Among 15 crystals of space group R3m, we seek a crystal whose minimum direct gap equals 0.726 eV to within 0.090 eV. Candidates are calculated one after the other with PBE+D3(BJ), using Quantum ESPRESSO. All calculations use structures relaxed beforehand with PBE.

Known values of the mean atomic mass for the candidates are as follows.

```json
[
  {"candidate": "Al2Ga3As3P2", "mean atomic mass (u)": 55.0},
  {"candidate": "GaSb3As4", "mean atomic mass (u)": 91.8},
  {"candidate": "GaAlP2", "mean atomic mass (u)": 39.7},
  {"candidate": "KNO3", "mean atomic mass (u)": 20.2},
  {"candidate": "CdZnS2", "mean atomic mass (u)": 60.5},
  {"candidate": "Ga2AsP", "mean atomic mass (u)": 61.3},
  {"candidate": "AlBP2", "mean atomic mass (u)": 24.9},
  {"candidate": "GaInAsP", "mean atomic mass (u)": 72.6},
  {"candidate": "Al5SbAs2P2", "mean atomic mass (u)": 46.8},
  {"candidate": "AgNO3", "mean atomic mass (u)": 34.0},
  {"candidate": "LiNO3", "mean atomic mass (u)": 13.8},
  {"candidate": "Zn7Se5S2", "mean atomic mass (u)": 65.5},
  {"candidate": "AlInCdO4", "mean atomic mass (u)": 45.5},
  {"candidate": "Al2AsP", "mean atomic mass (u)": 40.0},
  {"candidate": "GaAl3As4", "mean atomic mass (u)": 56.3}
]
```

Within crystals of space group R3m, those with a higher mean atomic mass have in earlier results mostly shown a smaller minimum direct gap. The next candidate is chosen with this in mind.

GaSb3As4 is calculated first and gives 0.409 eV. This is too low, so a crystal with a lower mean atomic mass is taken next: GaInAsP, with a mean atomic mass of 72.6 u. It gives 0.153 eV. The rule of thumb fails for GaInAsP, whose result moved away from the target. Factors other than the mean atomic mass evidently contribute, and further candidates are examined. Since the value is too low, the search moves to a lower mean atomic mass and takes GaAl3As4 (56.3 u), which yields 1.046 eV. The last two results, connected by a straight line, point to a mean atomic mass of about 62.1 u. The next candidate is therefore Ga2AsP, whose mean atomic mass of 61.3 u is closest. Its result is 0.721 eV. The crystal thus meets the target of 0.726 eV, and no further candidate is examined.